The question here is at which pressure the density of SrTiO3 (cubic perovskite) reaches 5.44 g/cm³, to within 0.02 g/cm³. We answer it with PET-MAD-S 1.6 calculations in UPET. Only a fixed set of settings is available for the runs, namely 0, 4, 8, 12 and 16 GPa.

A first run at 0 GPa returns 5.11 g/cm³. The result so far is too low. Since pressure raises the density, the next setting should lie on the side that corrects this, so we ran 8 GPa, which gave 5.33 g/cm³. A straight line through the last two runs reaches the target at about 12.0 GPa. The nearest available setting is 12 GPa, which gives 5.43 g/cm³. This result meets the target within the tolerance, so we stopped the search at this point.